To find out which biaxial strain in the (0001) plane gives Zn3TeSeS (P3m1) an in-plane stress of 1.8 GPa, within 0.2 GPa, we carry out a series of PBE+D3(BJ) calculations in GPAW. Calculations are available only at the following settings: -1.5, -0.75, +0.75 and +1.5 %.

The search opens with a run at -0.75 %, which gives -0.9 GPa.

The value so far is too low. Since more stretching needs more tensile stress, the next setting to try is +0.75 %, which gives 0.9 GPa.

Drawing a straight line through the two most recent results, the target lies at roughly +1.50 %. At the nearest setting, +1.5 %, the result is 1.7 GPa.

With that, the target is met within the tolerance, and the search ends.

To summarise the procedure, the runs are set out below in the order in which they were carried out.

| strain (%) | in-plane stress (GPa) |
|---|---|
| -0.75 | -0.9 |
| 0.75 | 0.9 |
| 1.5 | 1.7 |